**Search for a wanted effective electron mass among crystals that contain tin**

This memo describes a search among 10 crystals that contain tin for a crystal whose effective electron mass is 0.33 mₑ, within 0.02 mₑ. Each candidate is calculated in turn with rev-vdW-DF2 in Quantum ESPRESSO. From earlier calculations, the minimum direct gap is already known for each candidate. The values are as follows.

```
candidate  structure  minimum direct gap (eV)
CaSnI2F2        P4mm                    2.198
SiSnS2F2      Pmn2_1                    1.748
SiSnC2         P-6m2                    0.704
Sn2SeS3         P3m1                    0.967
CdSnCl4         C2/m                    3.153
BaSnO2        P4/nmm                    2.315
SnPbBr4         C2/m                    2.109
SrSnI2Br2        R3m                    2.192
MgSn3O4           Cm                    1.418
NbSn2SbO6       Amm2                    1.340
```

The selection is guided by a trend seen in earlier results for crystals that contain tin: a larger minimum direct gap mostly comes with a larger effective electron mass.

The search begins with SnPbBr4. Its effective electron mass is 0.42 mₑ.

This is too high, so the next candidate has a smaller minimum direct gap: SiSnS2F2, whose minimum direct gap is 1.748 eV. It gives 0.92 mₑ.

Against expectation, SiSnS2F2 lies further from the target. The minimum direct gap alone does not decide the outcome, so the search goes on. Since the value is too high, the next choice is SiSnC2, with a smaller minimum direct gap of 0.704 eV. The result is 0.32 mₑ.

This is the crystal the search was looking for.